We determine the biaxial strain in the (001) plane at which the volume per atom of TlCu2Se2O10 (C2/m) reaches 14.783 Å³ within 0.040 Å³, using PBEsol calculations in Quantum ESPRESSO 7.5. Calculations are available only at the following settings: -3, -1.5, 0, +1.5 and +3 %.

At 0 %, the initial calculation yields 14.874 Å³. The result so far is too high. Given that stretching a crystal usually gives it more volume, -1.5 % is chosen next and yields 14.674 Å³. The search terminates with no qualifying setting. Between the neighbouring settings -1.5 % and 0 % the result crosses the target of 14.783 Å³, but both values miss it by more than the tolerance. 0 % comes closest with 14.874 Å³, and linear interpolation locates the target at roughly -0.7 %.